Which biaxial strain in the (010) plane gives Ge2SeS (Pmn2_1) a minimum direct gap of 1.78 eV? A deviation of up to 0.04 eV is accepted. The minimum direct gap is calculated with TASK in GPAW. The structures were relaxed beforehand with rev-vdW-DF2. Runs are possible only at -1.2, 0, +1.2 and +2.4 %.

We start at 0 % and get 1.65 eV. That is too low. One run does not show which way to go, so we try +1.2 %. This gives 1.86 eV. Result of the search: no setting fits. 1.78 eV sits between the values for the neighbours 0 % and +1.2 %, and both are too far off. The nearer is +1.2 %, at 1.86 eV. Joining the two results by a straight line gives about +0.7 %.